Tuning the mean nearest-neighbour distance of Si5Ge (Cm) by varying the biaxial strain in the (001) plane

Runs with PBEsol in Quantum ESPRESSO 7.5 were used to locate the biaxial strain in the (001) plane at which the mean nearest-neighbour distance of Si5Ge (Cm) equals 2.378 Å to within 0.002 Å. Calculations can only be done at -1.2, 0, +1.2 and +2.4 %.

The first run is at 0 % and gives 2.351 Å. So far the value is too low. The next setting follows from the fact that stretching a crystal usually moves its atoms apart, which points to +1.2 %. Its result is 2.365 Å. From the last two runs, a linear estimate lands at about +2.3 %. At +2.4 %, the closest setting available, the result is 2.379 Å. That is within the tolerance, so the search stops here.

The runs from the description above, listed in the order they were done:

| strain (%) | mean nearest-neighbour distance (Å) |
|---|---|
| 0 | 2.351 |
| 1.2 | 2.365 |
| 2.4 | 2.379 |